Finding the pressure that gave Na (bcc) a set mean nearest-neighbour distance

Calculations with r2SCAN in the unnamed code were used to find the pressure that brought the mean nearest-neighbour distance of Na (bcc) to 3.4383 Å, within 0.0300 Å. Only the settings 0, 2, 4 and 8 GPa were available for runs.

The series began at 0 GPa, with a result of 3.6571 Å. So far the result was too high. It is known that pressure usually brings the atoms closer together. On that basis 2 GPa was chosen next. It gave 3.4375 Å.

This result was close enough to the target of 3.4383 Å, within the tolerance, and the search was finished. An interpolation between the runs put the exact value of 3.4383 Å at about 1.99 GPa.